Determination of the biaxial strain in the (0001) plane that sets the minimum direct gap of GeBi4Te7 (P-3m1)

Target: a minimum direct gap of 0.39 eV for GeBi4Te7 (P-3m1), within 0.01 eV. Parameter: biaxial strain in the (0001) plane. Method: vdW-DF-cx in SIESTA. Runs are limited to 0, +1, +2 and +3 %.

The search starts at 0 %, with a result of 0.44 eV. Because the first run was made at an end setting and gave a value above the target, the search can continue on one side only. The next run uses +2 % and gives 0.33 eV.

A straight line through the last two runs reaches the target at about +0.9 %. The nearest available setting is +1 %, which gives 0.38 eV. The result is within the tolerance, so no further runs are needed. Total: three runs.